# Finding a crystal with a target volume per atom among crystals that contain aluminium

The task: among 10 crystals that contain aluminium, find one with a volume per atom of 15.7 Å³, within 0.5 Å³. Each candidate takes a PBEsol calculation in GPAW, run one after another. Each candidate's mean atomic mass is already available:

\begin{tabular}{lrr}
\hline
candidate & structure & mean atomic mass (u) \\
\hline
Cr4AlSnC2 & P-6m2 & 47.21 \\
AlGaInAs3 & Fdd2 & 72.72 \\
Al3CoNiCu & Amm2 & 43.69 \\
Al2GaInS6 & Pm & 43.09 \\
Zr2ZnAl2Ni & C2/m & 60.08 \\
Al2O3 & R3m & 20.39 \\
Al8Cu2AgAu & C222 & 53.98 \\
AlFeRe2 & Pmmm & 113.81 \\
Al2SiGeO7 & Cm & 24.24 \\
Al2CuAu & P2\_1/m & 78.62 \\
\hline
\end{tabular}

For crystals that contain aluminium, earlier results suggest that the volume per atom is mostly larger when the mean atomic mass is higher. We let this guide the search. The calculation for Zr2ZnAl2Ni, the first candidate, gives 16.5 Å³. The result is above the target, so we move to a lower mean atomic mass. The crystal Al8Cu2AgAu, at 53.98 u, gives 16.0 Å³. This crystal meets the target within the tolerance, and the search ends after two runs.